At which shear strain between [001] and [110] does the mean nearest-neighbour distance of C (diamond) reach 1.507 Å within 0.001 Å? Determined by calculations with N12 in VASP. The available settings are limited to 0, +1.12, +2.25 and +3.38 %.

At 0 %: 1.530 Å. +2.25 % is tried next, as the first run, made at the outermost setting, came out too high and left settings on one side only. Result: 1.514 Å. The last two runs, joined by a straight line, put the target near +3.2 %. At +3.38 %, the closest setting available: 1.507 Å. That matches 1.507 Å within tolerance, and the search stops here, after three runs.